Question: which of the 12 crystals of three elements has a transverse speed of sound of 2.6 km/s, within 0.1 km/s? The transverse speed of sound is calculated with PET-OMat-S in UPET, one candidate at a time.

The table lists the mean nearest-neighbour distance of each candidate as obtained in earlier calculations.

| candidate | structure | mean nearest-neighbour distance (Å) |
|---|---|---|
| GdLuTe2 | R-3m | 3.050 |
| TaInPt | half-Heusler | 2.713 |
| Si4SnC5 | Cm | 1.914 |
| ThAl2Au2 | P4/nmm | 2.707 |
| Co3AuSn4 | C2/m | 2.590 |
| SiSnC2 | P3m1 | 1.975 |
| NiCu2Pt | Cmmm | 2.600 |
| NiPtSi2 | Pmn2_1 | 2.364 |
| Mn2Ni5Pt | P4/mmm | 2.527 |
| NiCuSn3 | P3m1 | 2.695 |
| Re2SiGe | P2_1 | 2.440 |
| Na2VF6 | P-31m | 1.987 |

Earlier results for crystals of three elements show that those with a larger mean nearest-neighbour distance mostly have a lower transverse speed of sound. This guides the choice among the candidates.

1. First, Na2VF6. Result: 2.8 km/s.
2. Too high, so a crystal with a larger mean nearest-neighbour distance is next: NiPtSi2, with mean nearest-neighbour distance 2.364 Å. It gives 2.6 km/s.

The target is 2.6 km/s, and this crystal meets it. Total: two runs.